**Choice of pressure for a target band gap of CaS (rock salt)**

Target: a band gap of 2.769 eV for CaS (rock salt), within 0.008 eV. The pressure is varied, and each run is calculated with r2SCAN in Quantum ESPRESSO. The crystal structures were relaxed beforehand with PBEsol. Calculations are available only at 0, 1, 2, 3 and 4 GPa.

Starting at 2 GPa, the result is 2.729 eV.

Since the value is too low and one point gives no direction, 1 GPa is tried next, giving 2.769 eV. This lies within the tolerance, and the search is complete.